The density of FeCu6GeS8 (F-43m) should come to 5.05 g/cm³, within 0.04 g/cm³. The pressure that achieves this is sought with PBEsol in VASP. At 0, 5, 10 and 20 GPa a run is possible, and at no other setting.

At 0 GPa, the first result is 4.62 g/cm³.

So far the result is too low, and pressure raises the density. That points to 10 GPa, which gives 5.08 g/cm³.

Here the search ends, since the result is within the tolerance.